Among 12 crystals that contain zinc, the aim is a longitudinal speed of sound of 4.44 km/s (tolerance 0.10 km/s). Candidates are calculated one by one using PET-MAD-S 1.6 in UPET. Below, each candidate is given with its mean nearest-neighbour distance from prior calculations.

```
candidate            mean nearest-neighbour distance (Å)
ZnSnAs2 (P3m1)                                     2.518
CaZn2Cu3 (Cmmm)                                    2.581
ZnO (wurtzite)                                     1.969
ZnHgSe2 (P3m1)                                     2.531
Zn2Cd2TeSe2S (P3m1)                                2.506
CdZnS2 (R3m)                                       2.385
Zn2InCd3Pt2 (I4mm)                                 2.798
ZnCdSn6Te8 (I4/mmm)                                3.053
K2MgZnF6 (Fm-3m)                                   2.157
Zn6Se5S (Cm)                                       2.417
Mg2ZnCdSe4 (Cm)                                    2.525
ZnSiSb2 (I-42d)                                    2.604
```

For crystals that contain zinc, a lower longitudinal speed of sound has mostly been found together with a larger mean nearest-neighbour distance, and the selection relies on this.

We start with Mg2ZnCdSe4, which gives 4.20 km/s. Since the value lies below the target, we choose Zn6Se5S, a crystal with a smaller mean nearest-neighbour distance (2.417 Å). It returns 4.47 km/s. Zn6Se5S gives 4.47 km/s, which meets the target of 4.44 km/s. In total, two runs were needed.